## Locating the pressure at which Sr2ZrNbO6 (P4/mmm) attains a given volume per atom

The aim was to find the pressure for which Sr2ZrNbO6 (P4/mmm) has a volume per atom of 13.83 Å³, to a tolerance of 0.06 Å³. Calculations were carried out with revPBE in SIESTA. Runs are available at 0, 4, 8 and 16 GPa and at no other settings.

The first calculation, at 0 GPa, gave 14.22 Å³.

It is known that pressure lowers the volume per atom. With the current value too high, the search moved to 4 GPa, where the result was 13.87 Å³.

With this value inside the tolerance, the search was concluded.